Question: at which biaxial strain in the (0001) plane does the maximum zone-centre phonon frequency without LO shift of AlCuO2 (P6_3/mmc) reach 910.28 cm⁻¹, within 2.00 cm⁻¹? Calculations with r2SCAN in the unnamed code are used to find out. Runs can be done only at -3.6, -2.4, -1.2 and 0 %.

Starting at -1.2 %, the calculation gives 877.69 cm⁻¹. Too low so far, and one run does not show which way to go. A second run at 0 % gives 862.44 cm⁻¹. Drawing a straight line through the two latest results points to roughly -3.8 %. At -3.6 %, the nearest setting, the value is 910.20 cm⁻¹. Result accepted: -3.6 % gives 910.20 cm⁻¹, close enough to 910.28 cm⁻¹, after three runs.

Each run from the steps above appears here in sequence.

| strain (%) | max. phonon at Γ, no LO shift (cm⁻¹) |
|---|---|
| -1.2 | 877.69 |
| 0 | 862.44 |
| -3.6 | 910.20 |